Using the unnamed code with r2SCAN+D3(BJ), 11 crystals of space group R3m are screened one at a time for a band gap of 4.48 eV, within 0.20 eV. The table below lists the mean nearest-neighbour distance of each candidate, taken from earlier calculations.

```
candidate    mean nearest-neighbour distance (Å)
AlN                                        1.884
MgGaInO4                                   1.977
SeCO                                       1.339
Al2AsP                                     2.389
MoSeS                                      2.445
HfTiGe                                     2.536
HfTiSi                                     2.496
HfTiC                                      2.163
Sc3ZnGaCdO8                                2.032
In4TeSeC2                                  2.336
InSe                                       2.643
```

Guided by earlier results for crystals of space group R3m, where a larger mean nearest-neighbour distance mostly came with a smaller band gap, the search picks candidates accordingly. First up is Sc3ZnGaCdO8, at 3.33 eV. The value is below target. A smaller mean nearest-neighbour distance should help, so AlN (mean nearest-neighbour distance 1.884 Å) was run next and gives 4.48 eV. Target of 4.48 eV met. This crystal is the one the search was after.